At which biaxial strain in the (10-10) plane does the electronic permittivity of Al3Ga2InN6 (P3m1) equal 5.07, within 0.01? The question is answered by r2SCAN calculations in the unnamed plane-wave code. Results may be obtained at -2.4, -1.6, -0.8 and 0 %, but not at intermediate or other settings.

The initial run is made at -0.8 % and gives 5.03.

The result falls short of the target, but one run does not indicate the direction of change. A second run at -1.6 % gives 5.00.

A straight line through the last two runs reaches the target at about +0.27 %. The nearest available setting, 0 %, gives 5.07.

As this is within the tolerance of the target value, no further runs were made. The search required three runs.